# Step by step: reaching a chosen maximum zone-centre phonon frequency without LO shift in IrO2 (rutile) by changing the biaxial strain in the (001) plane

Here we search for the biaxial strain in the (001) plane that gives IrO2 (rutile) a maximum zone-centre phonon frequency without LO shift of 782.58 cm⁻¹, with a tolerance of 4.00 cm⁻¹, by running vdW-DF-C09 calculations in SIESTA. Runs are available at -1.5, -0.75, 0, +0.75 and +1.5 % and at no other settings.

Starting at 0 %, the calculation returns 764.80 cm⁻¹. Since the value is too low and one run gives no direction, we probe at +0.75 %. This gives 748.29 cm⁻¹. The straight line through our last two points crosses the target near -0.81 %. Running at -0.75 %, the closest setting, gives 783.91 cm⁻¹. That is within the tolerance, and no further runs are needed.

It helps to collect all the runs in one place, so the table below gives them in the order they were made.

| strain (%) | max. phonon at Γ, no LO shift (cm⁻¹) |
|---|---|
| 0 | 764.80 |
| 0.75 | 748.29 |
| -0.75 | 783.91 |